For ScInCdO4 (Imma), we vary the strain along [100] under uniaxial stress until the uniaxial stress matches 4.26 GPa to within 0.40 GPa, calculated with PBE in VASP 6.6.1. The accessible settings are restricted to -3, -1.5, +1.5 and +3 %.

The search begins at +1.5 %, with a result of 2.16 GPa. The value obtained so far is too low. It is known that more stretching needs more tensile stress, so the search moves to +3 % and obtains 4.22 GPa. The search is complete after two runs, since this value matches the target within the tolerance.